The task is to find the thickness of a film with (001) faces that gives NiAs2 (Pnnm) a mean nearest-neighbour distance of 2.2991 Å, to within 0.0020 Å. The mean nearest-neighbour distance is calculated with PET-OMat-S in UPET 0.3.1. Calculations can be run only at the settings 3.6, 5.4, 7.1 and 8.9 Å.

A first calculation at 7.1 Å gives 2.2858 Å.

The result lies below the target. A single run cannot reveal the trend, so the next run is at 3.6 Å. The value there is 2.2573 Å.

The last step went the wrong way. The next run is on the other side, at 8.9 Å, and gives 2.2993 Å.

With this result the target is met within the tolerance. In total the search took three runs.